## Determination of the biaxial strain in the (100) plane at which LaClO (P4/nmm) reaches a specified density

The question addressed here is what biaxial strain in the (100) plane gives LaClO (P4/nmm) a density of 5.21 g/cm³, within 0.02 g/cm³. It is answered by a sequence of PBE calculations in VASP. Calculations are available only at the following settings: 0, +1.5, +3 and +4.5 %.

The initial setting is 0 %, and the corresponding result is 5.31 g/cm³. So far the result is too high. It is known that stretching a crystal usually lowers its density. The search therefore moves to +1.5 %, which yields 5.21 g/cm³. This is close enough to the target of 5.21 g/cm³ to satisfy the tolerance. The search therefore ends, having required two runs.